Screening films with (11-20) faces by surface energy

Which of 11 films with (11-20) faces has a surface energy of 0.877 J/m², within 0.070 J/m²? Each candidate is calculated in turn. The calculations use r2SCAN in VASP.

Earlier calculations supply the mean nearest-neighbour distance. The table gives it for every candidate.

<table>
<tr><th>candidate</th><th>crystal structure</th><th>film</th><th>mean nearest-neighbour distance (Å)</th></tr>
<tr><td>AlIn2SbAs2(11-20)</td><td>P3m1</td><td>8.6 Å</td><td>2.58</td></tr>
<tr><td>MoP(11-20)</td><td>WC type</td><td>9.6 Å</td><td>2.42</td></tr>
<tr><td>LuZnCuAs2(11-20)</td><td>P3m1</td><td>8.1 Å</td><td>2.50</td></tr>
<tr><td>Al2In3As3P2(11-20)</td><td>R3m</td><td>8.3 Å</td><td>2.45</td></tr>
<tr><td>CaAgAs(11-20)</td><td>P6_3/mmc</td><td>8.8 Å</td><td>2.69</td></tr>
<tr><td>YAlO3(11-20)</td><td>R-3c</td><td>8.0 Å</td><td>1.93</td></tr>
<tr><td>Cs2O(11-20)</td><td>R-3m</td><td>10.3 Å</td><td>2.71</td></tr>
<tr><td>Sn3TeSe2(11-20)</td><td>P-3m1</td><td>6.5 Å</td><td>2.89</td></tr>
<tr><td>AlGa2As3(11-20)</td><td>P3m1</td><td>8.0 Å</td><td>2.43</td></tr>
<tr><td>NaTaN2(11-20)</td><td>R-3m</td><td>4.7 Å</td><td>2.13</td></tr>
<tr><td>MgPbTeSe(11-20)</td><td>R3m</td><td>6.4 Å</td><td>2.73</td></tr>
</table>

Earlier results for films with (11-20) faces show a trend. Those with a larger mean nearest-neighbour distance mostly have a lower surface energy. This guides the choice. The rule applies only to films with (11-20) faces.

The opening candidate is YAlO3(11-20), with a result of 1.522 J/m². This lies above the target. The search moves to a larger mean nearest-neighbour distance. The candidate is NaTaN2(11-20) (2.13 Å), and it gives 2.289 J/m². With NaTaN2(11-20), the result drifted away from the target. So the mean nearest-neighbour distance is only a rough guide. The search goes on. With the result too high, CaAgAs(11-20) is taken next, as its mean nearest-neighbour distance of 2.69 Å is larger. It gives 0.896 J/m². It matches the target of 0.877 J/m². The search stops after three runs.